We calculate the elastic constant C44 of 12 crystals that contain boron one after the other with GFN1-xTB in tblite, until a value lies within 9.0 GPa of 231.0 GPa. The candidates and their volumes per atom, as obtained in earlier calculations, are as follows.

```
candidate,volume per atom (Å³)
GaB4P2N3 (R3m),9.7
FeB3N4 (P-6m2),10.2
B5P4N (R3m),10.8
Al5B2As5P2 (R3m),19.1
ScIn6BN8 (P-42m),14.0
BP (R-3m),12.1
AlB5P6 (P-6m2),17.7
B4P3N (P6_3mc),10.3
B6PN5 (R3),6.9
B4P3N (R3m),10.5
BP (wurtzite),12.0
B4PN3 (P-43m),7.4
```

Earlier results for crystals that contain boron show that those with a larger volume per atom mostly have a lower elastic constant C44. This guides the choice of candidates. The first candidate is GaB4P2N3, with an elastic constant C44 of 109.5 GPa. Below target, so the search moves to B6PN5, with a smaller volume per atom (6.9 Å³), and obtains 230.8 GPa. This crystal meets the target of 231.0 GPa, and the search stops here.